We sought to identify which of 8 crystals with the rock-salt structure has a minimum direct gap of 2.456 eV, to within 0.080 eV, by calculating the minimum direct gap of one candidate at a time with revPBE in FLEUR MaX-R8.1. All calculations were carried out on structures relaxed beforehand with PBE. The mean atomic mass of every candidate is known in advance and is given in the following table.

```
candidate,mean atomic mass (u)
CaO,28.04
CaSe,59.52
PbS,119.63
CaS,36.07
MgO,20.15
BaS,84.70
CaTe,83.84
ZnO,40.69
```

The selection relied on a trend seen in earlier results for crystals with the rock-salt structure, in which a higher mean atomic mass usually accompanies a smaller minimum direct gap.

The first candidate, CaS, gave a minimum direct gap of 3.273 eV. With the result above the target, the search moved to CaSe, whose mean atomic mass is higher at 59.52 u, and obtained 3.075 eV. The result lies above the target. The next candidate, CaTe, has a higher mean atomic mass (83.84 u) and gave 2.696 eV. Since the value was too high, BaS was calculated next, its mean atomic mass of 84.70 u being higher. The result was 2.473 eV. As the value lies within the tolerance, this is the crystal sought, found after four runs.